Candidate search for a specified formation energy among crystals that contain hafnium

Among 11 crystals that contain hafnium, a crystal with a formation energy of -0.486 eV/atom, within 0.100 eV/atom, was sought. Candidates were calculated one after another using PBEsol in VASP. The following values of volume per atom, one per candidate, came from earlier calculations.

```
candidate  structure  volume per atom (Å³)
HfV3Si4           Pm                 13.88
Hf2Ta           P3m1                 20.01
Hf3Ti           Imm2                 20.38
BaCaHf2O6      Fm-3m                 13.89
YHfCu2Si4       P4mm                 16.07
Hf2TiGeO8         P2                 12.35
ZrHf2O6       I4/mmm                 10.64
BaHf2PbO6       Pmm2                 14.20
HfCdO3        I4/mcm                 12.59
HfO2        P4_2/nmc                 10.79
Zr3HfN4        P-3m1                 11.68
```

In earlier results for crystals that contain hafnium, a higher formation energy was mostly found where the volume per atom was larger. This trend guided the search. Starting with Zr3HfN4, the result was -1.931 eV/atom. Since the last result fell short of the target, BaCaHf2O6 was tried next, as its volume per atom of 13.89 Å³ was larger. It gave -3.413 eV/atom. The result for BaCaHf2O6 moved away from the target, against the rule of thumb, so volume per atom was not all that counted. The search continued. Since the last result fell short of the target, Hf3Ti was tried next, as its volume per atom of 20.38 Å³ was larger. It gave 0.029 eV/atom. A straight line through the last two results put the target at a volume per atom of about 19.41 Å³. Of the remaining candidates, Hf2Ta came nearest, with 20.01 Å³, and it gave 0.142 eV/atom. Hf2Ta went against the expected trend, moving the result away from the target. Since volume per atom did not account for this alone, the search continued. Being too high, the value called for a crystal with a smaller volume per atom. YHfCu2Si4, at 16.07 Å³, was chosen and gave -0.508 eV/atom. This crystal was accepted as the one sought, which ended the search.